# Finding a crystal with a chosen ionisation energy among films with (11-20) faces

Which of 11 films with (11-20) faces has an ionisation energy of 6.234 eV, within 0.050 eV? We calculate the ionisation energy with PBE0@PBE in GPAW 26.7.0, one candidate at a time. The crystal structures had been relaxed beforehand with PBEsol.

For each candidate, the band gap is already known from earlier calculations. The values are collected in the following table.

```
candidate	crystal structure	film	band gap (eV)
AlAs(11-20)	wurtzite	8.0 Å	2.991
AlGaB2N4(11-20)	P3m1	4.3 Å	3.582
Si(11-20)	P6_3/mmc	11.5 Å, H-capped	2.400
ZnCdSeS(11-20)	R3m	6.1 Å	3.533
GaN(11-20)	wurtzite	11.1 Å	3.782
Ga3As2P(11-20)	P3m1	5.9 Å	1.526
MgGeO3(11-20)	R-3	9.9 Å	5.132
AlGa2AsP2(11-20)	P3m1	9.8 Å	2.149
AlInS3(11-20)	R3c	12.6 Å	2.729
MgZnSe2(11-20)	R3m	8.2 Å	3.975
Zn2TeS(11-20)	R3m	6.1 Å	3.307
```

Earlier results for films with (11-20) faces show that those with a larger band gap mostly have a higher ionisation energy as well. We use this to guide the choice among the candidates. Starting with MgGeO3(11-20), we find an ionisation energy of 8.684 eV. That is too high, so next we take a crystal with a smaller band gap: AlGa2AsP2(11-20), whose band gap is 2.149 eV. It gives 6.091 eV. Joining the last two results with a straight line points to a band gap of about 2.314 eV. Among the remaining crystals, Si(11-20) is closest with 2.400 eV. It yields 5.325 eV. The result for Si(11-20) moved away from the target, against the rule of thumb, so band gap is not all that matters. The search goes on. We are too low, which points to a crystal with a larger band gap. With 3.307 eV, Zn2TeS(11-20) fits, and it gives 6.461 eV. A straight line through the last two results puts the target at a band gap of about 3.126 eV. Of the candidates left, AlAs(11-20) comes nearest (2.991 eV), and it gives 6.278 eV. This is the crystal that meets the target, found after five runs.